Calculations with VASP 6.6.1 at the AM05 level are employed to determine the pressure at which the lattice parameter c of NbN (WC type) equals 2.848 Å within 0.001 Å. Because runs can be performed only at 0, 1.5, 3 and 4.5 GPa, the discussion that follows is confined to these settings.

The opening run is made at 0 GPa and returns 2.851 Å. The result so far was too high, and since pressure usually shortens the lattice parameters, the next run used 3 GPa, which gave 2.844 Å. The last two results, joined by a straight line, point to a setting of about 1.3 GPa. The nearest one, 1.5 GPa, gives 2.848 Å. This value is within the tolerance of the target, so no further runs were needed, and the search was complete after three runs.